### Search for the biaxial strain in the (001) plane that gives In2AsP (P-4m2) a target maximum zone-centre phonon frequency without LO shift

At which biaxial strain in the (001) plane does In2AsP (P-4m2) have a maximum zone-centre phonon frequency without LO shift of 289.52 cm⁻¹? A deviation of up to 0.40 cm⁻¹ is accepted. The search uses PBEsol calculations run in VASP. The set of accessible settings is limited to 0, +0.75, +1.5 and +2.25 %.

The first setting is 0 %. It yields 295.47 cm⁻¹. Step one took the extreme setting. The value came out too high. This leaves settings on a single side. +0.75 % is chosen next. The result is 291.51 cm⁻¹. The last change helped but fell short. The next setting, +2.25 %, lies further in the same direction. It gives 287.24 cm⁻¹. By a straight line through the last two points, the target lies near +1.45 %. +1.5 % is the nearest setting available. It yields 289.56 cm⁻¹. This matches the target of 289.52 cm⁻¹ closely enough. The search ends.